The question is which share of Sn replaced by Ge brings the density of Si5Sn3 (Pm) to 3.521 g/cm³, within 0.030 g/cm³. Calculations with r2SCAN in VASP answer it. The available settings are limited to 0, 33.3, 66.7 and 100 %.

Run 1 at 0 % yields 4.082 g/cm³.

Run one sat at the edge of the available settings and came out too high. With one side left to search, 33.3 % is next. Result: 3.925 g/cm³.

Right direction, too short a step. The next run, at 100 %, gives 3.530 g/cm³.

The result lies within tolerance. Total: three runs.